Using PET-OMat-S+D3(BJ) in UPET 0.3.1, we look for the biaxial strain in the (001) plane that brings the mean nearest-neighbour distance of BeGa2O4 (P2_1/m) to 1.7468 Å, within 0.0007 Å. We treat the settings as a discrete list: 0, +1.2, +2.4 and +3.6 %. A run at any value outside this list is not possible.

We start with 0 % and obtain 1.7417 Å.

The value so far is too low. Since stretching a crystal usually moves its atoms apart, we move to +2.4 %, which gives 1.7517 Å.

A straight line through the last two runs reaches the target at about +1.2 %. The nearest available setting is +1.2 %, which gives 1.7470 Å.

This result meets the target within the tolerance, and the search ends.